For MgSiN2 (I-42d), the aim is to find the biaxial strain in the (001) plane at which the strain normal to the plane comes to 3.645 %, within 0.400 %, using PET-OMAD-S calculations in UPET 0.3.1. Only the settings -2.4, -1.2, +1.2 and +2.4 % were available for the runs.

A first run is made at +2.4 % and gives -3.958 %. It is known that a crystal that is stretched in a plane usually gets thinner across it. With the present value too low, the next run therefore uses -1.2 %, which yields 1.875 %. From a straight line through the last two points, about -2.3 % should reach the target. Running at the nearest setting, -2.4 %, gives 3.649 %. With this value inside the tolerance, the search is complete after three runs.